I wanted to find the biaxial strain in the (001) plane at which the mean nearest-neighbour distance of Cr3B4 (Immm) reaches 1.9087 Å, within 0.0008 Å, using PET-MAD-S 1.6 calculations in UPET 0.3.1. The available settings are limited to -1, 0, +1 and +2 %, and I have no runs at any other value.

I began with a run at 0 %, which gave 1.9142 Å.
The value so far is too high. Since stretching a crystal usually moves its atoms apart, I moved to -1 %, which gave 1.9089 Å.
The result lies within the tolerance of the target, so no further runs are needed.